In this example we search among 12 crystals of space group R3m. The goal is an effective electron mass of 0.54 mₑ, within 0.04 mₑ. We run rev-vdW-DF2 calculations in VASP, one candidate after another.

We already know the minimum direct gap for every candidate from earlier calculations. Here they are.

```json
[
  {"candidate": "YbGePCl", "minimum direct gap (eV)": 1.328},
  {"candidate": "Mg2TeSe", "minimum direct gap (eV)": 1.679},
  {"candidate": "BiSbTe2Se", "minimum direct gap (eV)": 0.315},
  {"candidate": "Zn3PbO4", "minimum direct gap (eV)": 0.938},
  {"candidate": "SrSnS3", "minimum direct gap (eV)": 0.573},
  {"candidate": "NbPb3PO8", "minimum direct gap (eV)": 2.924},
  {"candidate": "K2TaNbO6", "minimum direct gap (eV)": 1.950},
  {"candidate": "WS2", "minimum direct gap (eV)": 1.882},
  {"candidate": "BiSbTeSe2", "minimum direct gap (eV)": 0.349},
  {"candidate": "Mo4TeS7", "minimum direct gap (eV)": 1.443},
  {"candidate": "VPb3PO8", "minimum direct gap (eV)": 3.179},
  {"candidate": "KScH2F2", "minimum direct gap (eV)": 3.409}
]
```

For crystals of space group R3m, a larger minimum direct gap mostly goes with a larger effective electron mass. Earlier results show this. It helps us pick the next candidate.

The search starts at Mg2TeSe. There the effective electron mass is 0.19 mₑ.

This result is too low. So we pick a crystal with a larger minimum direct gap. We choose WS2, whose minimum direct gap is 1.882 eV. It gives 0.56 mₑ.

This crystal fits. The search is over.